Among 13 copper vacancies in crystals that contain oxygen, I searched for one whose defect formation energy equals 1.373 eV to within 0.100 eV, using PBEsol calculations in the unnamed plane-wave code, one candidate at a time. The maximum shift of a host atom of each candidate is known from earlier calculations and is listed below.

| candidate | crystal structure | defect | max. shift of a host atom (Å) |
|---|---|---|---|
| Ba2Cu3O5 | Cmmm | Cu vacancy (site 2 of 2), cell of 49 atoms | 0.24 |
| Ti2FeCuO6 | R3 | Cu vacancy, cell of 39 atoms | 0.10 |
| GaInCu2O4 | C2/m | Cu vacancy, cell of 31 atoms | 0.11 |
| CdCu2SnO4 | P312 | Cu vacancy, cell of 23 atoms | 0.14 |
| Cu2PdO4 | I4_1/a | Cu vacancy (site 1 of 2), cell of 27 atoms | 0.19 |
| InCu7O4 | C2/m | Cu vacancy (site 2 of 4), cell of 23 atoms | 0.12 |
| Ga3InCu4O8 | P2/m | Cu vacancy (site 1 of 2), cell of 31 atoms | 0.09 |
| Cu6SnO8 | Fm-3m | Cu vacancy, cell of 29 atoms | 0.18 |
| Na2Cu2TeO6 | C2/m | Cu vacancy, cell of 32 atoms | 0.38 |
| Ga4InCu3O8 | Pmm2 | Cu vacancy (site 1 of 3), cell of 31 atoms | 0.08 |
| Mn2FeCuO6 | R3 | Cu vacancy, cell of 39 atoms | 0.13 |
| In2CuO4 | spinel | Cu vacancy, cell of 27 atoms | 0.17 |
| AlGaCu2O4 | C2/m | Cu vacancy, +2.4% biaxial strain in the (10-10) plane, cell of 31 atoms | 0.11 |

For copper vacancies in crystals that contain oxygen, earlier calculations show that the defect formation energy mostly rises with the maximum shift of a host atom: a larger maximum shift of a host atom usually comes with a higher defect formation energy. This guided my choice.

The defect formation energy of the Cu vacancy in Cu2PdO4, the first candidate, is 3.056 eV. The value is above the target. Moving to a smaller maximum shift of a host atom, I calculated the Cu vacancy in Ga4InCu3O8, whose maximum shift of a host atom is 0.08 Å, and found 1.029 eV. A linear estimate from the last two points gives a maximum shift of a host atom of about 0.10 Å, so I chose the Cu vacancy in Ti2FeCuO6, whose maximum shift of a host atom of 0.10 Å is the nearest among the remaining candidates. This gives 0.335 eV. The result of the Cu vacancy in Ti2FeCuO6 departs from the expected trend and moves away from the target, so more than the maximum shift of a host atom is involved. The search went on. To raise the result, I turned to the Cu vacancy in Cu6SnO8, which has a larger maximum shift of a host atom of 0.18 Å. Its result is 1.415 eV. With this result, the crystal meets the target value 1.373 eV, and no further candidates were needed.